Search over biaxial strain in its plane for a set work function of Zr2HfSnTe8 (single layer)

At what biaxial strain in its plane does the work function of Zr2HfSnTe8 (single layer) reach 5.07 eV, within 0.01 eV? To be settled by PBE calculations in VASP 6.6.1. The available settings are -1.6, -0.8, 0, +0.8 and +1.6 %. No runs are possible between or beyond them.

The first calculation, at 0 %, comes out at 5.20 eV. Result above target, direction not yet known. A further run at -0.8 % gives 5.13 eV.

The last two runs, joined by a straight line, meet the target at roughly -1.49 %. Using -1.6 %, the nearest available, gives 5.06 eV. That meets the target of 5.07 eV within tolerance. No further runs needed.